Task: which of 9 crystals of space group R-3m has an elastic constant C33 of 53.85 GPa, within 10.00 GPa? We calculate the elastic constant C33 with SevenNet-l3i5+D3(BJ) in SevenNet, one candidate at a time.

Earlier calculations give the mean nearest-neighbour distance of each candidate. The table lists them.

```
candidate	mean nearest-neighbour distance (Å)
ZrSi5N8	1.837
Bi2S3	2.776
Sr3Nb2O8	2.002
BiSbTeSe2	2.910
Si5PbN8	1.850
NaBiSe2	2.953
Sc2Te3	2.861
Bi2Te2S	3.005
Cs2CdS2O6	1.911
```

Among crystals of space group R-3m, the elastic constant C33 is mostly lower where the mean nearest-neighbour distance is larger. This is known from earlier results. We choose candidates with it in mind.

Candidate 1 is Bi2Te2S. We get an elastic constant C33 of 37.30 GPa.

The result is too low. Next comes a crystal with a smaller mean nearest-neighbour distance. We take NaBiSe2 (2.953 Å) and get 50.35 GPa.

The search ends here, after two runs. This is the crystal we looked for.